### Which of the crystals that contain silver has the wanted band gap?

Which of 11 crystals that contain silver has a band gap of 1.716 eV, within 0.070 eV? We calculate the band gap with PBE in Quantum ESPRESSO, one candidate at a time.

Earlier calculations give the formation energy of each candidate:

| candidate | structure | formation energy (eV/atom) |
|---|---|---|
| Cr2AgBiO8 | I-4 | −1.45 |
| Li2AgF3 | P6_3/mcm | −2.25 |
| Li4AgI5 | R-3m | −1.09 |
| Mg2Cd2AgAu | P-6m2 | −0.22 |
| Cu2AgRu | P3m1 | 0.28 |
| Cu2AgSb | P-6m2 | 0.17 |
| AlCuAg | I4mm | −0.10 |
| Cs2CrAgCl6 | P-3m1 | −1.43 |
| Cs2AgSbCl6 | Fm-3m | −1.34 |
| In3Ag7 | C2 | −0.04 |
| GaAgSbCl | R3m | −0.32 |

Among crystals that contain silver, a higher formation energy mostly goes with a smaller band gap, according to earlier results. This guides our next pick. The first candidate is Cs2CrAgCl6. It gives 1.529 eV. The value is too low. Next comes Cr2AgBiO8, whose formation energy of −1.45 eV/atom is lower, and it gives 1.382 eV. The value for Cr2AgBiO8 departs from the target, against expectation. We keep in mind that the formation energy is only a guide, and go on. Since the value lies below the target, we move to a lower formation energy and take Li2AgF3, at −2.25 eV/atom. It yields 1.715 eV. This is the crystal we are looking for, so the search stops here.